Task: search 17 crystals that contain zinc for a band gap of 0.585 eV within 0.100 eV, running WC in SIESTA 5.4.2 for one candidate at a time. From earlier calculations, the candidates have the following values of mean nearest-neighbour distance.

| candidate | structure | mean nearest-neighbour distance (Å) |
|---|---|---|
| Mg2ZnAs2 | P3m1 | 2.622 |
| Zn2PdPt | Pmmm | 2.641 |
| Zn3Au | P-6m2 | 2.646 |
| TiZn | CsCl type | 2.677 |
| MgZnCdTe3 | P3m1 | 2.734 |
| Zn5SeS4 | Cm | 2.344 |
| Zn3CdTe4 | Cm | 2.669 |
| ZnSiN2 | P3m1 | 1.785 |
| Zn2Ge | antifluorite | 2.574 |
| CaZn5 | P6/mmm | 2.655 |
| MgZnCdSe3 | P3m1 | 2.537 |
| ZnAlPSe | R3m | 2.379 |
| Mg2ZnSnO4 | Cmmm | 2.193 |
| ZnSnF6 | R-3 | 2.014 |
| Mg2ZnCdO4 | P3m1 | 2.002 |
| MgZnCdS3 | P3m1 | 2.415 |
| ZnSiO3 | R-3 | 1.824 |

Use the trend found earlier for crystals that contain zinc: a larger mean nearest-neighbour distance mostly means a smaller band gap.

Candidate 1 is ZnSiN2, which gives 0.784 eV. Since the value is too high, ZnSiO3 follows, its mean nearest-neighbour distance being larger at 1.824 Å. It yields 4.055 eV. With ZnSiO3, the result departs from the target despite the rule of thumb. Mean nearest-neighbour distance is therefore not everything, and we proceed. Since the value is too high, TiZn follows, its mean nearest-neighbour distance being larger at 2.677 Å. It yields 0.000 eV. By a straight line through the last two points, the target needs a mean nearest-neighbour distance near 2.554 Å. MgZnCdSe3, with 2.537 Å, is closest among the rest and yields 1.140 eV. A linear estimate places the target at about 2.605 Å in mean nearest-neighbour distance. Of the remaining crystals, Mg2ZnAs2 (2.622 Å) is nearest. Result: 0.546 eV. This crystal meets the tolerance and ends the search.